### Selecting from sheets that contain sulfur by electron affinity

The goal is an electron affinity of 4.501 eV, within 0.050 eV. We test 12 sheets that contain sulfur one by one, using r2SCAN in VASP. We used structures relaxed with PBE+D3(BJ).

The table lists the band gap of each candidate, taken from earlier calculations.

| candidate | form | band gap (eV) |
|---|---|---|
| MoS2 | single layer | 1.90 |
| Ga4Te2SeS | single layer | 1.78 |
| Hf3Se2S4 | single layer | 1.16 |
| Mo2SeS3 | 2 layers | 1.35 |
| BiSbS3 | 2 layers | 0.88 |
| Zr2Hf2Se3S5 | single layer | 0.93 |
| WS2 | turned 180°, S over W | 1.49 |
| MoSeS | single layer | 1.78 |
| TiSn2S6 | 2 layers | 0.82 |
| InS | turned 180°, S over a hollow | 1.81 |
| Pd3P2S8 | 3 layers | 1.74 |
| ZrHf2Se3S3 | single layer | 0.96 |

Among sheets that contain sulfur, those with a larger band gap mostly have a smaller electron affinity, according to earlier results. The search uses this trend. The search begins with Zr2Hf2Se3S5, which gives 5.256 eV. Since the value is too high, we try WS2. Its band gap of 1.49 eV is larger. The result is 3.955 eV. A straight line gives about 1.25 eV for the band gap. Among the remaining crystals, Hf3Se2S4 (1.16 eV) is nearest. The result is 5.008 eV. Linear estimate: a band gap of about 1.32 eV. Nearest remaining candidate: Mo2SeS3, at 1.35 eV. Result: 4.469 eV. The result is close enough to 4.501 eV, so this is the crystal looked for.